For In7AsP6 (R3m), the biaxial strain in the (0001) plane giving a density of 4.70 g/cm³ within 0.01 g/cm³ is located with PET-OMat-S calculations in UPET. Computations were restricted to -0.8, 0, +0.8 and +1.6 %.

We start at -0.8 %, which gives 4.75 g/cm³.
The value so far is too high. Since stretching a crystal usually lowers its density, the next setting is +0.8 %, which gives 4.64 g/cm³.
From a straight line through the last two results, the target lies at about -0.07 %. We run at 0 %, the nearest setting available, and obtain 4.70 g/cm³.
This meets the target within tolerance, which ends the search.